The question considered is which of 11 films with (100) faces reaches a work function of 4.533 eV, with a tolerance of 0.030 eV. The work function is computed candidate by candidate, with PBE in GPAW 26.7.0.

Each candidate's mean nearest-neighbour distance has already been calculated. The values are given in the table below.

<table>
<tr><th>candidate</th><th>crystal structure</th><th>film</th><th>mean nearest-neighbour distance (Å)</th></tr>
<tr><td>CeAl2Ga2(100)</td><td>I4/mmm</td><td>4.2 Å</td><td>2.736</td></tr>
<tr><td>ZrAl3(100)</td><td>I4/mmm</td><td>4.0 Å</td><td>2.723</td></tr>
<tr><td>Al2CoNi(100)</td><td>P2_1</td><td>13.8 Å</td><td>2.402</td></tr>
<tr><td>FeW2B2(100)</td><td>Immm</td><td>7.9 Å</td><td>2.079</td></tr>
<tr><td>YPt2Si2(100)</td><td>P4/nmm</td><td>6.3 Å</td><td>2.549</td></tr>
<tr><td>YNi2Si2(100)</td><td>I4/mmm</td><td>6.0 Å</td><td>2.396</td></tr>
<tr><td>WMoSi2Ge2(100)</td><td>C2/m</td><td>12.1 Å</td><td>2.617</td></tr>
<tr><td>W2Mo3(100)</td><td>C2/m</td><td>6.5 Å</td><td>2.626</td></tr>
<tr><td>CuS2(100)</td><td>Pnnm</td><td>11.8 Å</td><td>2.155</td></tr>
<tr><td>NiGe(100)</td><td>Pnma</td><td>8.1 Å</td><td>2.377</td></tr>
<tr><td>NiPdGe2(100)</td><td>Pmn2_1</td><td>7.1 Å</td><td>2.390</td></tr>
</table>

Among films with (100) faces, a larger mean nearest-neighbour distance has mostly gone with a smaller work function in earlier results, and the search uses this as a guide.

Calculated first, NiGe(100) has a work function of 4.608 eV. As the result exceeds the target, the next candidate should have a larger mean nearest-neighbour distance. Al2CoNi(100), with 2.402 Å, yields 4.553 eV. As the result falls within the tolerance, this crystal is the one the search was for.